**Picking a crystal from crystals of space group P3m1 that contain sulfur to match a set minimum direct gap**

I search 11 crystals of space group P3m1 that contain sulfur for a minimum direct gap of 0.539 eV, allowing 0.080 eV. One candidate at a time, I compute the minimum direct gap with r2SCAN+D3(BJ) in VASP 6.6.1. Before these calculations, I relaxed the crystal structures with PBEsol.

Known in advance is the mean atomic mass of each candidate, as follows.

```
candidate	mean atomic mass (u)
MgCdSeS	61.94
MgCd5Se4S2	80.53
Cd5SnSe4S2	88.40
CdHgSeS	106.01
Al2CS	24.51
ZnCd5Se4S2	83.95
Zn8SeS7	51.65
Cd8SeS7	75.17
MgZnCd2S4	55.34
Cd6Te2SeS3	92.07
Zn2TeS	72.60
```

Among crystals of space group P3m1 that contain sulfur, a higher mean atomic mass has mostly gone with a smaller minimum direct gap in earlier results, and this guides my choice.

1. For Al2CS, my first candidate, I obtain 2.709 eV.
2. The value is too high, so the next candidate is ZnCd5Se4S2, with a higher mean atomic mass of 83.95 u. It yields 1.177 eV.
3. To bring the value down I need a higher mean atomic mass, so I calculate CdHgSeS (106.01 u) and find 0.275 eV.
4. The straight line through the last two results crosses the target at a mean atomic mass of about 99.55 u. I therefore calculate Cd6Te2SeS3 (92.07 u), which gives 0.289 eV.
5. The value is too low, so the next candidate is Cd5SnSe4S2, with a lower mean atomic mass of 88.40 u. It yields 1.133 eV.

Result of the search: none. With the rule I applied and the values obtained in five runs, the wanted mean atomic mass should be between 88.40 u and 92.07 u. I checked the untried candidates, and none of them has a mean atomic mass in that range. The nearest of the computed results belongs to Cd6Te2SeS3, at 0.289 eV.